Calculations with PBEsol, performed in VASP, are used to determine the strain along [010] under uniaxial stress at which the volume per atom of ZrP2 (Pnma) equals 16.117 Å³ to within 0.007 Å³. Within this study, a crystal can be evaluated at -1.5, -1, -0.5 and 0 % only.

The initial setting is 0 %. This gives 16.251 Å³. So far the value is too high. It is known that stretching a crystal usually gives it more volume. The search therefore moves to −0.5 %, and the result is 16.209 Å³. A linear estimate from the last two runs places the target near −1.60 %. The closest setting available is −1.5 %, which yields 16.121 Å³. This agrees with the target of 16.117 Å³ within the tolerance, and the search ends after three runs.